Calculations with HLE16 in VASP are carried out on 9 crystals that contain zinc, one at a time, to find one with a refractive index of 3.0, within 0.1. The geometries were taken from an earlier relaxation carried out with r2SCAN.

The following table gives the minimum direct gap of each candidate, taken from previous calculations.

| candidate | structure | minimum direct gap (eV) |
|---|---|---|
| Mg3ZnTe4 | P-43m | 2.8 |
| Mg3ZnSe4 | P-43m | 3.5 |
| Sr2ZnWO6 | I4/m | 3.2 |
| Ca2ZnWO6 | I4/m | 3.2 |
| ZnSe | zinc blende | 2.6 |
| Zn3HgSeS3 | P3m1 | 2.1 |
| Zn3CdSeS3 | P3m1 | 2.8 |
| ZnTe | zinc blende | 2.1 |
| ZnGeP2 | I-42d | 1.8 |

For crystals that contain zinc, previous results indicate that the refractive index is mostly lower where the minimum direct gap is larger. The next candidate is chosen on this basis.

Starting with Mg3ZnTe4, the result obtained is 2.2. Being below the target, this result points to a crystal with a smaller minimum direct gap. ZnGeP2, whose minimum direct gap is 1.8 eV, gives 3.0. This is the crystal that was sought, and the search concludes here.